Searching crystals of space group F-43m for one with the wanted formation energy

To find a crystal with a formation energy of −3.216 eV/atom (within 0.100 eV/atom) among 15 crystals of space group F-43m, I ran r2SCAN calculations in VASP, one candidate after another. Earlier calculations already give us the mean nearest-neighbour distance for every candidate, listed here:

| candidate | mean nearest-neighbour distance (Å) |
|---|---|
| TaAlAgRu | 2.733 |
| BaNaHfNbO6 | 2.177 |
| CsCuMoS4 | 2.478 |
| MgSc2N2F2 | 2.051 |
| MgAl4PbO8 | 1.966 |
| ZnIn4CdO8 | 2.131 |
| AlGaFe4O8 | 1.892 |
| SrCaHfNbO6 | 2.181 |
| NaNbSnBiO6 | 2.185 |
| LiLaHfTiO6 | 2.118 |
| AlGaOs4O8 | 1.913 |
| Zn2AuGe | 2.791 |
| Li2InAg | 2.835 |
| TaAlAgIr | 2.741 |
| KMgNbWO6 | 2.126 |

Within crystals of space group F-43m, earlier results point to a higher formation energy for those with a larger mean nearest-neighbour distance in most cases, so I used that as a guide.

1. Li2InAg was calculated first and gave a formation energy of −0.330 eV/atom.
2. Since the result is above the target, I picked LiLaHfTiO6, whose mean nearest-neighbour distance is smaller, at 2.118 Å. It came out at −3.382 eV/atom.
3. Fitting a straight line to the last two results gives a mean nearest-neighbour distance of 2.157 Å or so for the target. Among the rest, BaNaHfNbO6 is closest at 2.177 Å, and its value came to −3.256 eV/atom.

This crystal fits the target, so no further candidates needed checking.